### Finding a crystal with a chosen maximum gap near the Fermi level among point defects in crystals that contain magnesium

Using the unnamed code with PBEsol, we calculate the maximum gap near the Fermi level of one candidate at a time until one of the 12 point defects in crystals that contain magnesium comes within 0.050 eV of 1.206 eV.

The following table gives the change in volume per atom for each candidate, as obtained in earlier calculations.

| candidate | crystal structure | defect | change in volume (%) |
|---|---|---|---|
| MgCdSiSnO6 | R3 | Au-doped, cell of 40 atoms | 3.23 |
| Mg3Zn2CdO6 | P31m | Ga-doped, cell of 36 atoms | 0.54 |
| BaMgF4 | Cmc2_1 | 12.5% Cl | 11.13 |
| Sr2MgB2S6 | C2/m | N-doped, cell of 33 atoms | −0.90 |
| MgHgS2 | Cm | Zn-doped, cell of 32 atoms | −0.98 |
| Mg2InSbN4 | Pmn2_1 | Ga-doped, cell of 64 atoms | 0.06 |
| Mg2Zn3Te5 | R3m | Cl-doped, cell of 40 atoms | −0.44 |
| Mg2SiO4 | spinel | As-doped, cell of 28 atoms | 8.76 |
| Mg2ZnCd3O6 | Cm | Ag-doped, cell of 24 atoms | −1.22 |
| MgTi2O5 | Cmcm | S-doped, cell of 48 atoms | 2.32 |
| MgGaInO4 | R3m | Pb-doped, cell of 28 atoms | 2.29 |
| MgBe4Se4S | Imm2 | P-doped, cell of 50 atoms | 0.23 |

Among point defects in crystals that contain magnesium, a larger change in volume per atom has mostly gone with a larger maximum gap near the Fermi level in earlier results. This tells us where to look first. We begin with Au-doped MgCdSiSnO6, which gives 0.809 eV. Since we are below the target, we move to a larger change in volume per atom. The candidate is As-doped Mg2SiO4 (8.76 %), and it gives 1.171 eV. This result agrees with 1.206 eV within the tolerance, and the search ends with this crystal after two runs.